The question is at which biaxial strain in the (001) plane the in-plane stress of AlGaInP3 (Imm2) reaches −1.20 GPa, within 0.20 GPa. Calculations with PBE+D3(BJ) in CP2K answer it. Only the settings -2, -1, +1 and +2 % are available for runs.

Run one is at −2 %. It gives −2.47 GPa.

The result up to now is too low. The relevant fact is that more stretching needs more tensile stress. This points toward −1 %. At −1 % the value is −1.20 GPa. The result matches the target of −1.20 GPa within the tolerance. The search stops after two runs.